Which of the sheets that contain selenium has the wanted electron affinity

Among 9 sheets that contain selenium, one with an electron affinity of 4.688 eV, within 0.050 eV, is sought. Calculations with LDA in PySCF 2.15.1 are run one candidate at a time. The crystal structures were relaxed beforehand with another method, PBE+D3(BJ).

Earlier calculations report the band gap for all candidates. The values are collected in the following table.

| candidate | form | band gap (eV) |
|---|---|---|
| Mo2SeS3 | single layer | 1.731 |
| Bi4Te4SeS | single layer | 0.895 |
| Bi2Te2Se | turned 180°, Te over Te | 0.669 |
| BiSbSe3 | 3 layers | 0.221 |
| Bi2Sb2Te5Se | 2 layers | 0.426 |
| ZrHfSe4 | 2 layers | 0.253 |
| PtSe2 | parallel, Se over a deeper Se | 0.249 |
| ZrSe2 | 2 layers | 0.168 |
| WSe2 | 5 layers | 0.955 |

Among sheets that contain selenium, a larger band gap mostly goes with a smaller electron affinity. This follows from earlier results and guides the search. The search begins with Bi2Sb2Te5Se. Its electron affinity is 4.748 eV. Too high. A crystal with a larger band gap is next. Bi2Te2Se has 0.669 eV and gives 4.706 eV. This crystal meets the target. The search took two runs.